# Searching among films that contain aluminium for a prescribed electron affinity

Which of 11 films that contain aluminium has an electron affinity of 5.025 eV, within 0.050 eV? Calculations with PBE+D3 in GPAW answer this, one candidate at a time. The crystal structures used here had been relaxed beforehand with PBE.

For each of the candidates, the band gap has been determined in previous calculations. The values are as follows.

\begin{tabular}{lrrr}
\hline
candidate & crystal structure & film & band gap (eV) \\
\hline
Al2O3(0001) & R-3c & 8.7 Å & 4.687 \\
AlGaSbAs(11-20) & P3m1 & 8.5 Å & 1.180 \\
Al2PN(11-20) & P3m1 & 3.5 Å & 2.634 \\
AlGa2As2N(010) & Imm2 & 7.7 Å & 0.184 \\
AlN(10-10) & P6\_3/mmc & 8.6 Å & 1.745 \\
AlInSbP(11-20) & P3m1 & 4.3 Å & 1.558 \\
AlH3(11-20) & R-3c & 6.7 Å & 2.271 \\
AlGaO3(0001) & R-3 & 8.9 Å & 3.451 \\
AlGaSbP(11-20) & R3m & 4.1 Å & 1.683 \\
Al5GaN6(10-10) & P31m & 14.1 Å & 2.918 \\
Al6As5P(010) & Cm & 6.0 Å & 0.398 \\
\hline
\end{tabular}

Earlier results for films that contain aluminium show that those with a larger band gap mostly have a smaller electron affinity. This guides the choice among the candidates.

The search starts with Al2O3(0001), and the result is 1.842 eV.

To raise the result, a crystal with a smaller band gap is chosen, namely Al6As5P(010) at 0.398 eV, and it yields 5.039 eV.

With this value inside the tolerance, the crystal in question has been found.